The question was which of 12 crystals that contain aluminium has a band gap of 0.39 eV, within 0.04 eV. The band gap had to be calculated with WC+SOC in GPAW for one candidate at a time. All structures had first been relaxed with r2SCAN, and the calculations were made on those. For all candidates the mean atomic mass was already available, as follows:

<table>
<tr><th>candidate</th><th>structure</th><th>mean atomic mass (u)</th></tr>
<tr><td>Al2GaInP4</td><td>P3m1</td><td>45.30</td></tr>
<tr><td>ZrAlWC</td><td>P-3m1</td><td>78.51</td></tr>
<tr><td>SrTiAl2O6</td><td>R32</td><td>28.54</td></tr>
<tr><td>Al2GaInSb4</td><td>P3m1</td><td>90.69</td></tr>
<tr><td>AlGa4InAs5P</td><td>Cm</td><td>68.86</td></tr>
<tr><td>NbAl6W</td><td>Cmmm</td><td>54.83</td></tr>
<tr><td>Al2Ga3InAs5P</td><td>Cm</td><td>65.29</td></tr>
<tr><td>AlGa2As2P</td><td>Imm2</td><td>57.87</td></tr>
<tr><td>AlB2SbP2</td><td>P3m1</td><td>38.72</td></tr>
<tr><td>Al6CuRu2</td><td>C2/m</td><td>47.51</td></tr>
<tr><td>Al2GaInN4</td><td>P3m1</td><td>36.82</td></tr>
<tr><td>AlAgTe2</td><td>P-4m2</td><td>97.51</td></tr>
</table>

The search was guided by a trend seen in earlier results for crystals that contain aluminium, namely that a higher mean atomic mass mostly comes with a smaller band gap.

The search began with ZrAlWC, which gave 0.00 eV.

As the value was too low, I moved to Al2Ga3InAs5P, whose mean atomic mass of 65.29 u is lower. It gave 0.52 eV.

A linear estimate from the last two results gives a mean atomic mass of about 68.59 u. The closest remaining candidate is AlGa4InAs5P, with 68.86 u, which gave 0.40 eV.

That result identifies the crystal I was looking for, and no further candidates were examined.